**Strain along [1-100] under uniaxial stress that gives GeSn2C (R3m) the wanted density**

This run series determines the strain along [1-100] under uniaxial stress at which the density of GeSn2C (R3m) reaches 6.17 g/cm³, within 0.01 g/cm³. Each run is an LDA calculation in SIESTA 5.4.2. Calculations are restricted to the settings -1, 0, +1 and +2 %.

The first run is at 0 %. It gives 6.13 g/cm³. The current value is too low. It is known that stretching a crystal usually lowers its density. The search therefore moves to -1 %, which gives 6.16 g/cm³. The target of 6.17 g/cm³ is reached within the tolerance. The search stops after two runs.